# Which biaxial strain in the (100) plane gives Ga4SbAsP2 (Pmm2) the wanted mean nearest-neighbour distance

Which biaxial strain in the (100) plane puts the mean nearest-neighbour distance of Ga4SbAsP2 (Pmm2) at 2.4765 Å, allowing 0.0020 Å either way? Runs with PBE in VASP 6.6.1 provide the answer. Runs were possible at a fixed set of values, namely -2, -1, 0, +1 and +2 %.

The search begins at 0 %, which gives 2.4546 Å. So far the value is too low. Physics tells us that stretching a crystal usually moves its atoms apart. That points the search toward +2 %. The run there gives 2.4771 Å. The value falls within the tolerance. With two runs, the search is complete. Between the runs, an interpolation puts exactly 2.4765 Å at about +1.95 %.